To find the biaxial strain in the (0001) plane at which NbN (WC type) has a mean nearest-neighbour distance of 2.202 Å, within 0.002 Å, a series of PBEsol calculations was run in Quantum ESPRESSO. Only the settings -1.5, 0, +1.5 and +3 % were available for the runs.

At 0 %, the first calculation gives a value of 2.215 Å.

At this point the result is too high. It is known that stretching a crystal usually moves its atoms apart. This points the search toward -1.5 %, where the value is 2.201 Å.

Since this falls within the tolerance, the search is finished.

An interpolation between the calculated points places the exact value of 2.202 Å at about -1.39 %.